**Which of the bismuth-doped crystals reaches a wanted substitution energy**

Using PBE in GPAW, I calculate the substitution energy of 14 bismuth-doped crystals one at a time until one gives 6.2 eV within 0.2 eV.

Earlier calculations provide the distance to the site's neighbours for each candidate, as follows.

```
candidate    crystal structure                                                               defect  mean distance to neighbours (Å)
Si4Ge                       Cm                                           Bi-doped, cell of 30 atoms                             2.68
GeSn                      P3m1                                           Bi-doped, cell of 24 atoms                             2.85
AuPtSn4                   R-3m                                           Bi-doped, cell of 24 atoms                             3.19
SiC                       P3m1                                           Bi-doped, cell of 40 atoms                             2.16
HfSnO4                    Cmmm  Bi-doped, +1.6% biaxial strain in the (100) plane, cell of 24 atoms                             2.24
Si5GeSnC5                 P3m1                                           Bi-doped, cell of 48 atoms                             2.26
BeGeAs2                    R3m                                           Bi-doped, cell of 28 atoms                             2.76
Si4Ge3Sn                   R3m                                           Bi-doped, cell of 32 atoms                             2.70
SiGe2Sn                   P3m1                                           Bi-doped, cell of 32 atoms                             2.74
TaSiC2                    P3m1                                           Bi-doped, cell of 36 atoms                             2.30
SrCaF4                  P4/mmm                                           Bi-doped, cell of 24 atoms                             2.59
Zr4Pt3RuSi4                 Pm                                           Bi-doped, cell of 24 atoms                             2.86
Cu2HgSiSe4                 I-4                                           Bi-doped, cell of 32 atoms                             2.77
SiGeS4                     I-4                                           Bi-doped, cell of 30 atoms                             2.61
```

Earlier results for bismuth-doped crystals show that those with a larger distance to the site's neighbours mostly have a lower substitution energy. I used this to choose among the candidates.

Starting with Bi-doped Cu2HgSiSe4, I obtain a substitution energy of 1.0 eV.

To bring the value up, I pick Bi-doped SiC, with a smaller distance to the site's neighbours (2.16 Å), and get 6.2 eV.

With this result, the search is complete. This is the crystal I was after.